Which of these 15 crystals of space group Immm reaches a density of 7.64 g/cm³, within 0.40 g/cm³? We find out by running PBE in VASP on one candidate after another. The table below gives the mean atomic mass of each candidate, which is known beforehand.

<table>
<tr><th>candidate</th><th>mean atomic mass (u)</th></tr>
<tr><td>Ta3W2C5</td><td>97.06</td></tr>
<tr><td>Hf3TiO8</td><td>59.28</td></tr>
<tr><td>Al2GaN3</td><td>27.62</td></tr>
<tr><td>Mg2ZnO3</td><td>27.00</td></tr>
<tr><td>HfTiV2O8</td><td>38.02</td></tr>
<tr><td>ZrTi2V2N5</td><td>35.89</td></tr>
<tr><td>Ru2MoSi6</td><td>51.84</td></tr>
<tr><td>YIn4N5</td><td>61.82</td></tr>
<tr><td>MgTiB4</td><td>19.24</td></tr>
<tr><td>TiBe3</td><td>18.73</td></tr>
<tr><td>Ir2MoB4</td><td>74.80</td></tr>
<tr><td>HfSn3O8</td><td>55.22</td></tr>
<tr><td>AlMo3</td><td>78.71</td></tr>
<tr><td>Al2BN3</td><td>17.80</td></tr>
<tr><td>Ta4Al8Cu3Pt</td><td>82.84</td></tr>
</table>

For crystals of space group Immm, earlier results suggest a simple rule: a higher mean atomic mass mostly means a higher density. We follow it here.

We begin with Ta4Al8Cu3Pt, which gives 8.74 g/cm³. That is too high, so next we take a crystal with a lower mean atomic mass: Ir2MoB4, whose mean atomic mass is 74.80 u. It gives 12.83 g/cm³. Contrary to the tendency, the result for Ir2MoB4 moves away from the target. Other factors besides the mean atomic mass matter, and we go on. Since the result is above the target, we pick HfTiV2O8, with a lower mean atomic mass of 38.02 u. Result: 5.80 g/cm³. Drawing a straight line through the two latest results, we expect the target near a mean atomic mass of 47.65 u. We take Ru2MoSi6 (51.84 u) and get 6.41 g/cm³. Too low, so we move to a higher mean atomic mass and try YIn4N5 (61.82 u), which gives 7.65 g/cm³. This crystal meets the target, and we stop after five runs.